The aim is to find, among 10 crystals that contain phosphorus, one with a band gap of 0.72 eV, within 0.05 eV. Candidates are calculated one by one with LDA in VASP 6.6.1.

The table lists the mean nearest-neighbour distance of each candidate, taken from earlier calculations.

| candidate | mean nearest-neighbour distance (Å) |
|---|---|
| RbSbP2 (Fd-3m) | 3.01 |
| Al3Ga2P5 (R3m) | 2.35 |
| Al3As2P (P3m1) | 2.40 |
| AlGa2P3 (Imm2) | 2.34 |
| In2AsP (R3m) | 2.56 |
| CsSbP2 (Fd-3m) | 3.01 |
| NbP (WC type) | 2.52 |
| GaIn4P5 (Cm) | 2.45 |
| CuSbPCl (P3m1) | 2.51 |
| SrAg4P2 (R-3m) | 2.63 |

Earlier results for crystals that contain phosphorus show that those with a larger mean nearest-neighbour distance mostly have a smaller band gap. This guides the choice of candidate.

Starting with SrAg4P2 gives 0.00 eV. Too low. Next comes AlGa2P3, with a smaller mean nearest-neighbour distance of 2.34 Å. Result: 1.43 eV. Since the value is too high, In2AsP is tried next for its larger mean nearest-neighbour distance of 2.56 Å. It gives 0.00 eV. The last two results, joined by a straight line, reach the target at a mean nearest-neighbour distance of about 2.45 Å. Of those left, GaIn4P5 (2.45 Å) is closest. It gives 0.73 eV. That matches 0.72 eV within the tolerance. The search stops after four runs.